### Adjusting the biaxial strain in the (11-20) plane to set the strain normal to the plane of AuSn (NiAs type)

For AuSn (NiAs type), the question is which biaxial strain in the (11-20) plane brings the strain normal to the plane to −1.1 %, within 0.2 %. Runs with PW91 in VASP settle it. For this question the available settings are -1.6, -0.8, +0.8 and +1.6 %, and the answer must be drawn from among them.

A first calculation at −0.8 % yields 1.0 %. It helps here to recall that a crystal that is stretched in a plane usually gets thinner across it. The value obtained so far is too high, so the next run uses +1.6 %, on the side this indicates, and yields −2.1 %. A linear estimate from the last two runs places the target near +0.83 %. We take the nearest available setting, +0.8 %, and obtain −1.1 %. This lies within the tolerance of the target, so the search ends after three runs.